Which of 12 crystals that contain nitrogen has a minimum direct gap of 3.038 eV, within 0.100 eV? To find out, we calculate the minimum direct gap with PW91 in SIESTA, one candidate at a time.

To guide the search, the mean atomic mass of each candidate is listed below:

| candidate | mean atomic mass (u) |
|---|---|
| BN (wurtzite) | 12.41 |
| GaAl3N4 (P3m1) | 25.84 |
| ScInN2 (P4/mmm) | 46.95 |
| ScAl2BN4 (Pm) | 20.72 |
| AlGaInN3 (P3m1) | 42.26 |
| Si3N4 (I-43d) | 20.04 |
| InBN2 (R3m) | 38.41 |
| Al2GaN3 (P6_3mc) | 27.62 |
| AlN (wurtzite) | 20.49 |
| YInN2 (R-3m) | 57.94 |
| AlIn2BN4 (I-4) | 40.43 |
| ScAl2InN4 (Pm) | 33.72 |

Earlier results for crystals that contain nitrogen offer a useful guide: those with a higher mean atomic mass mostly have a smaller minimum direct gap. The first candidate is AlGaInN3, with a minimum direct gap of 0.729 eV. That is too low, so the next pick has a lower mean atomic mass: Al2GaN3, at 27.62 u. It gives 3.087 eV. This crystal fits the target of 3.038 eV, and the search ends here.